At what pressure does Si7Ge3C4 (R3m) have a volume per atom of 13.327 Å³, within 0.030 Å³? This is determined by calculation, using LDA in CP2K 2026.2. Runs are limited to 0, 1.5, 3 and 6 GPa, and no intermediate settings are available.

At 0 GPa the result is 13.683 Å³. Because pressure lowers the volume per atom, a value that is too high points towards 3 GPa. That setting is run next and yields 13.330 Å³. The value falls within tolerance, which concludes the search after two runs.